The estimated Vickers hardness of crystals that contain arsenic and the closest match to a target

An estimated Vickers hardness of 5.33 GPa, within 0.09 GPa, is the target for a search among 11 crystals that contain arsenic. The calculations use PET-OMAD-S+D3(BJ) in UPET 0.3.1, one candidate after another. Earlier calculations give the bulk modulus of each candidate:

| candidate | structure | bulk modulus (GPa) |
|---|---|---|
| AlGaInSbAs2 | C2 | 60.09 |
| In7Sb2As5 | R3m | 54.84 |
| Al2InSb2As | I-4m2 | 56.91 |
| GaIn2Sb2As | Imm2 | 51.65 |
| Al4SbAsP2 | Cm | 72.88 |
| AlIn2As3 | P3m1 | 62.95 |
| Ga4In4AsP7 | Pm | 74.35 |
| AlGa3In2Sb2As4 | C2 | 59.60 |
| Al3AsPN | P3m1 | 97.81 |
| Ga3SbAsP | Imm2 | 67.84 |
| GaB2Sb2As | Imm2 | 93.32 |

Earlier results for crystals that contain arsenic show that those with a higher bulk modulus mostly have a higher estimated Vickers hardness. This guides the choice among the candidates.

The first candidate is AlGa3In2Sb2As4, with an estimated Vickers hardness of 3.93 GPa.

Too low, so the search moves to a higher bulk modulus. The choice is Al4SbAsP2, with 72.88 GPa, which gives 5.05 GPa.

The last two results, joined by a straight line, call for a bulk modulus near 76.20 GPa. Among those left, Ga4In4AsP7 (74.35 GPa) is closest. It gives 5.36 GPa.

Its result meets the target of 5.33 GPa within the tolerance, and the search among the crystals ends.